Matching a target maximum zone-centre phonon frequency without LO shift within crystals that contain indium

The target is a maximum zone-centre phonon frequency without LO shift of 147.30 cm⁻¹, within 20.00 cm⁻¹, among 14 crystals that contain indium. We evaluate the candidates singly with PET-OMat-S in UPET 0.3.1.

From earlier calculations, the bulk modulus of each candidate is known:

| candidate | structure | bulk modulus (GPa) |
|---|---|---|
| YScIn2N4 | P4mm | 164 |
| Ga3In2As4P | R3m | 55 |
| In2Co3 | R-3m | 99 |
| In6PN5 | Cm | 103 |
| InAuP2 | P-4m2 | 62 |
| InNiAgPd | P3m1 | 103 |
| In2Pb | cubic Laves | 33 |
| Mn3In2Re3C2 | Pmmm | 152 |
| AlGa4InSb6 | Cm | 42 |
| BaZrInSi2 | Cmmm | 53 |
| Ga3In3As5P | Pmm2 | 54 |
| In2CuAuSn6 | C2 | 48 |
| Y4InN5 | Immm | 149 |
| Al4In | I4/mmm | 59 |

The search draws on earlier results for crystals that contain indium, in which the maximum zone-centre phonon frequency without LO shift is mostly higher where the bulk modulus is higher.

1. The search starts with Y4InN5 and yields 547.29 cm⁻¹.
2. The result exceeds the target. We therefore pick BaZrInSi2, whose bulk modulus is lower at 53 GPa, and obtain 422.47 cm⁻¹.
3. Too high. The next candidate, AlGa4InSb6, has a lower bulk modulus (42 GPa) and yields 301.74 cm⁻¹.
4. Since the value lies above the target, we choose a lower bulk modulus and calculate In2Pb (33 GPa), which gives 165.67 cm⁻¹.

This crystal meets 147.30 cm⁻¹, and the search concludes.